## Searching among crystals that contain indium for a crystal with a target longitudinal speed of sound

Out of 10 crystals that contain indium we seek one whose longitudinal speed of sound is 6.43 km/s to within 0.20 km/s, computing the longitudinal speed of sound for one candidate at a time with MACE-MPA-0 in MACE. Known values of the mean atomic mass for the candidates are as follows.

<table>
<tr><th>candidate</th><th>structure</th><th>mean atomic mass (u)</th></tr>
<tr><td>InCuSnO4</td><td>Imma</td><td>51.58</td></tr>
<tr><td>GaIn2Te3</td><td>Immm</td><td>113.69</td></tr>
<tr><td>InAsO3</td><td>R3m</td><td>47.55</td></tr>
<tr><td>In2CdTe4</td><td>I-4</td><td>121.78</td></tr>
<tr><td>Zr2InN3</td><td>Immm</td><td>56.55</td></tr>
<tr><td>Sc2InN3</td><td>P-3m1</td><td>41.13</td></tr>
<tr><td>AlGa2InSb3P</td><td>Pm</td><td>84.69</td></tr>
<tr><td>ScAlIn2N4</td><td>P2/m</td><td>44.70</td></tr>
<tr><td>Sc3InN4</td><td>C2/m</td><td>38.21</td></tr>
<tr><td>AlGaInSb2As</td><td>Cm</td><td>88.33</td></tr>
</table>

The choice of candidates is guided by a trend seen in earlier results for crystals that contain indium: where the mean atomic mass is higher, the longitudinal speed of sound is mostly lower.

The first run is for GaIn2Te3 and gives 3.14 km/s. Since the value is too low, the next crystal should have a lower mean atomic mass. The choice is Zr2InN3, at 56.55 u, and it yields 6.33 km/s. This value satisfies the tolerance, and the search among the crystals stops with this one.